The question is at which pressure the lattice parameter b of ZrTi6TaSi8 (Pmm2) reaches 7.529 Å, within 0.005 Å. Calculations with PBEsol in VASP answer it. Calculations are available only at 0, 4, 8 and 12 GPa, so the answer must be chosen from these settings.

At 12 GPa, the starting point, the result is 7.501 Å. It is known that pressure usually shortens the lattice parameters. The present value is too low, so the search moves to 8 GPa and obtains 7.532 Å. This agrees with the target of 7.529 Å within the tolerance, so the search ends after two runs.